# Searching zinc-doped crystals for a target substitution energy

There are 14 zinc-doped crystals to choose from. We want one with a substitution energy of 2.3 eV, give or take 0.2 eV. Each candidate is calculated in turn with PBE in VASP 6.6.1.

Earlier calculations give the distance to the site's neighbours of each candidate. The table lists them.

| candidate | crystal structure | defect | mean distance to neighbours (Å) |
|---|---|---|---|
| ScInN2 | P-3m1 | Zn-doped, cell of 36 atoms | 2.32 |
| Al2PN | P3m1 | Zn-doped, cell of 36 atoms | 2.27 |
| CuAu2 | P-3m1 | Zn-doped, cell of 27 atoms | 2.82 |
| Ta2Ag2Te3S3 | Amm2 | Zn-doped, cell of 30 atoms | 2.47 |
| TaCo2 | cubic Laves | Zn-doped, cell of 24 atoms | 2.41 |
| InCuTe2 | I-42d | Zn-doped, cell of 32 atoms | 2.70 |
| ScAl2InO6 | R3 | Zn-doped, cell of 40 atoms | 2.15 |
| LiAgF2 | I-42d | Zn-doped, cell of 32 atoms | 1.95 |
| MgHf2IN3 | P4/mmm | Zn-doped, cell of 28 atoms | 2.26 |
| In3Pd2 | P-3m1 | Zn-doped, cell of 30 atoms | 2.99 |
| TaAl5CuW | P4/mmm | Zn-doped, cell of 32 atoms | 2.79 |
| NaFeO2 | C2/m | Zn-doped, cell of 32 atoms | 2.21 |
| Al2Ir | P4/mmm | Zn-doped, cell of 24 atoms | 2.81 |
| MgF2 | Imma | Zn-doped, cell of 24 atoms | 2.01 |

Among zinc-doped crystals, a larger distance to the site's neighbours mostly goes with a lower substitution energy, according to earlier results. The search uses this to pick the next candidate.

First up is Zn-doped ScInN2, with a substitution energy of 1.0 eV. That falls short. Next is Zn-doped ScAl2InO6, whose distance to the site's neighbours is smaller at 2.15 Å. The calculation yields 7.0 eV. A linear estimate points to a distance to the site's neighbours near 2.28 Å. The nearest remaining candidate is Zn-doped Al2PN, with 2.27 Å. Its result is 0.9 eV. Fitting a straight line to the last two results gives a distance to the site's neighbours of about 2.24 Å. So Zn-doped MgHf2IN3 is next, at 2.26 Å. Its result is 2.3 eV. This is the crystal the search was looking for.